Screening crystals that contain chlorine by volume per atom

Among 12 crystals that contain chlorine, we look for a volume per atom of 23.08 Å³, within 0.50 Å³. Calculations with PET-OMat-S+D3(BJ) in UPET 0.3.1 test the candidates one after another.

The mean atomic mass of each candidate is already known:

| candidate | structure | mean atomic mass (u) |
|---|---|---|
| Rb2LaAgCl6 | Fm-3m | 63 |
| TiPbCl6 | R3 | 58 |
| Li6HS2Cl | C2 | 14 |
| Bi2SeSCl2 | Pmc2_1 | 100 |
| ZnCd2Cl6 | C2/m | 56 |
| H3CCl | P2_1/c | 10 |
| HfTiCl8 | P2 | 51 |
| CsCu2Cl3 | Cmcm | 61 |
| ZrCl4 | P2/c | 47 |
| NaCl | P6_3/mmc | 29 |
| BiSeCl | Pnma | 108 |
| HgCl2 | Cmc2_1 | 90 |

Earlier results for crystals that contain chlorine show a trend. Those with a higher mean atomic mass mostly have a larger volume per atom. This guides the choice.

The first candidate is H3CCl. Its volume per atom comes out at 12.84 Å³. That is too low. So a crystal with a higher mean atomic mass comes next: Rb2LaAgCl6, whose mean atomic mass is 63 u. It gives 32.03 Å³. The value is above the target. Next is Li6HS2Cl, with a lower mean atomic mass of 14 u. It gives 15.98 Å³. A straight line through the last two results puts the target at a mean atomic mass of about 36 u. Of those left, NaCl comes nearest, at 29 u. It gives 26.49 Å³. Summary of the search: four runs in total, and no crystal found. Judging by the results and the guiding rule, the wanted mean atomic mass lies between 14 u and 29 u. No untried candidate has a value in this interval. Nearest was NaCl, with 26.49 Å³.